### Selection of a crystal by mean nearest-neighbour distance from crystals that contain silicon

To identify which of 11 crystals that contain silicon reaches a mean nearest-neighbour distance of 2.547 Å, within 0.020 Å, the candidates are calculated in turn with PBEsol in GPAW 26.7.0.

The table below gives the mean atomic mass, which is known beforehand for each candidate.

```
candidate	structure	mean atomic mass (u)
Co2NiRuSi8	I4/mmm	42
Si5Ge4Sn3	P3m1	66
SiC	NiAs type	20
HfWSiGe	P2_1/m	116
HfSi3O8	P2/m	33
Rb4SiO4	P-1	48
TiCo6SiGe5	P6mm	61
ZrSi5Ge2C4	R3	35
HfWSi4	P2/c	79
SiGe3Sn4	Cm	90
Ti3IrSi4	Pm	56
```

Among crystals that contain silicon, a larger mean nearest-neighbour distance is mostly seen where the mean atomic mass is higher, according to earlier results. This guides the selection.

As the first candidate, Rb4SiO4 is calculated, and its mean nearest-neighbour distance comes out as 2.135 Å. The value lies below the target. The next candidate, SiGe3Sn4, has a higher mean atomic mass (90 u) and yields 2.555 Å. The crystal sought is thus found after two runs.